This workflow looks for the biaxial strain in the (0001) plane that brings the strain normal to the plane of SiP2O7 (P6_3/m) to 0.55 %, with a tolerance of 0.06 %. The calculations use MACE-MPA-0 in MACE. Only the settings -2, -1, +1 and +2 % can be computed.

Starting at +2 %, the calculation returns -0.59 %. The current result is too low. Since a crystal that is stretched in a plane usually gets thinner across it, the next setting is chosen on the side that corrects this, which is -1 %. It gives 0.29 %. A linear estimate from the last two results places the target near -1.9 %. The next run is therefore at -2 %, the closest setting available, and it gives 0.58 %. The search is complete after three runs, because this value is within the tolerance.